## Finding the share of Sn replaced by Sb that sets the density of states near the Fermi level of Ca2Sn3Pb3 (P-4m2)

The goal is a density of states near the Fermi level of 0.48 states/eV per atom for Ca2Sn3Pb3 (P-4m2), within 0.01 states/eV per atom. We vary the share of Sn replaced by Sb and calculate with PBE in CP2K 2026.2. Calculations are available only at 0, 33.3, 66.7 and 100 %.

At 100 %, the result is 0.55 states/eV per atom.

The search began at an end of the available settings. That result exceeds the target. The next candidate is 66.7 %, on the only side left. It yields 0.53 states/eV per atom.

The direction is right. The step was not large enough, so we continue to 0 %. It gives 0.45 states/eV per atom.

Drawing a straight line through the last two results points to about 25 %. At the nearest setting, 33.3 %, the result is 0.48 states/eV per atom.

The tolerance is met, and the search ends here.